### Setting the minimum direct gap of SrSnO3 (cubic perovskite) by varying the biaxial strain in the (111) plane

At which biaxial strain in the (111) plane does the minimum direct gap of SrSnO3 (cubic perovskite) come to 4.560 eV, within 0.050 eV? This question is answered here with GLLB-SC calculations in GPAW. Before these calculations, the structures of the crystals had been relaxed with a different method, HSE06. Only the settings -1.5, 0, +1.5 and +3 % were available for the runs.

The first run, at 0 %, gives 4.311 eV. Because the value is too low and the direction is not yet known, the next run was made at +3 %, and it gives 3.454 eV. A linear estimate from the last two runs puts the target near -0.9 %, so I chose the nearest available setting, -1.5 %, where the result is 4.545 eV. That is within the tolerance, so this run concluded the search.